## Search for the pressure that gives Tl3AsS3 (R3m) the wanted volume per atom

The aim is to find the pressure at which Tl3AsS3 (R3m) has a volume per atom of 25.160 Å³ (within 0.060 Å³), using PBEsol calculations carried out with VASP. Runs are restricted to 0, 0.5, 1 and 1.5 GPa.

The search begins at 0 GPa, where the result is 25.666 Å³. Given that pressure lowers the volume per atom, and that the value so far is too high, the next setting is 0.5 GPa. It gives 25.177 Å³. The result meets the target of 25.160 Å³ within the tolerance, which ends the search.